**Which of the crystals that contain niobium has the wanted volume per atom**

There are 12 crystals that contain niobium to choose from, and the goal is a volume per atom of 16.7 Å³ within 0.3 Å³. Candidates are calculated in turn with PBEsol in VASP.

The mean atomic mass is already known for every candidate and is listed below.

```
candidate        mean atomic mass (u)
Nb3W2 (Fmmm)                      129
Hf2NbVO8 (Pmm2)                    52
Nb4VN5 (P-6m2)                     49
HfNbAl6 (Cmmm)                     54
TaNb3N4 (Pmm2)                     64
NbAs2 (C2/m)                       81
NbTeO (Pmn2_1)                     79
AgNbO3 (P4/mbm)                    50
Nb3Cu2 (I4/mmm)                    81
Ta3Nb3CN2 (P3)                     96
TiNbMo2 (Imm2)                     83
Nb2CN (P4/nmm)                     53
```

For crystals that contain niobium, earlier results link a higher mean atomic mass to a larger volume per atom in most cases. This is used to pick the next candidate.

Starting with HfNbAl6, the calculated volume per atom is 16.3 Å³. The result is below the target, so I moved to a crystal with a higher mean atomic mass, namely TaNb3N4 at 64 u. It gives 10.6 Å³. Against the rule of thumb, TaNb3N4 took the value further from the target. Clearly the mean atomic mass does not decide everything, and the search continues. To bring the value up, the next candidate has a higher mean atomic mass: Nb3W2 (129 u). The result is 16.6 Å³. That result is within the tolerance of the target, so this is the crystal the search was after.